Calculations with r2SCAN in VASP 6.6.1 were used to find the biaxial strain in the (001) plane giving Pt2Ru2Si3Ge (Pm) a density of 10.56 g/cm³, within 0.04 g/cm³. Only the settings -3, -1.5, 0, +1.5 and +3 % were available for the runs.

The search began at 0 %, which gave 10.73 g/cm³. Because stretching a crystal usually lowers its density and the value so far was too high, the setting +3 % was tried next. It gave 10.37 g/cm³. A linear estimate from the last two runs put the target at about +1.4 %. The run was made at +1.5 %, the nearest available, and gave 10.55 g/cm³. With this the target was reached within the tolerance. The search took three runs in total.